**Screening of crystals that contain barium for a target entropy at 298 K**

For 9 crystals that contain barium, the entropy at 298 K is computed one by one with LDA using Quantum ESPRESSO 7.5, until a value of 44.7 J/(K·mol of atoms) within 0.7 J/(K·mol of atoms) is found. The candidates are listed below together with their known mean atomic mass.

```
candidate         mean atomic mass (u)
BaSr3O4 (Pm-3m)                   58.0
BaO (rock salt)                   76.7
BaS (rock salt)                   84.7
BaSe (rock salt)                 108.2
BaZrO3 (I4/mcm)                   55.3
BaF2 (fluorite)                   58.4
Ba2TeSe (P4/mmm)                 120.3
BaTe (rock salt)                 132.5
BaCl2 (fluorite)                  69.4
```

The choice is guided by earlier results for crystals that contain barium, in which the entropy at 298 K is mostly higher where the mean atomic mass is higher.

1. The first crystal calculated is BaSr3O4, with an entropy at 298 K of 30.0 J/(K·mol of atoms).
2. The value falls short of the target. Next, BaSe is chosen for its higher mean atomic mass (108.2 u), and 44.8 J/(K·mol of atoms) is obtained.

This crystal is accordingly taken as the one that was looked for, and no further crystals are examined.